Controlling the density of VSi2 (P6_422) with the strain along [11-20] under uniaxial stress: a worked exercise

We want the strain along [11-20] under uniaxial stress at which VSi2 (P6_422) has a density of 4.742 g/cm³. A deviation of up to 0.004 g/cm³ is acceptable. The calculations use r2SCAN in VASP. Only the settings -2.4, -1.6, -0.8 and 0 % are available for the calculations.

We begin at −0.8 %. The result is 4.769 g/cm³. We have a value that is too high. It is known that stretching a crystal usually lowers its density. That points the search toward 0 %. With 0 % we obtain 4.741 g/cm³. This lies within the tolerance, so we are done.